### Finding the biaxial strain in the (0001) plane that gives Al3In2As5 (R3m) a target mean nearest-neighbour distance

Here I determine, with PET-OMat-S+D3(BJ) calculations in UPET 0.3.1, the biaxial strain in the (0001) plane at which Al3In2As5 (R3m) has a mean nearest-neighbour distance of 2.4766 Å within 0.0020 Å. Only the settings -4.5, -3, -1.5 and 0 % can be calculated here.

Starting at 0 %, I get 2.4867 Å.

The value so far is too high. Since stretching a crystal usually moves its atoms apart, I moved to -1.5 %, which gave 2.4766 Å.

This result is within the tolerance, which ends the search after two runs.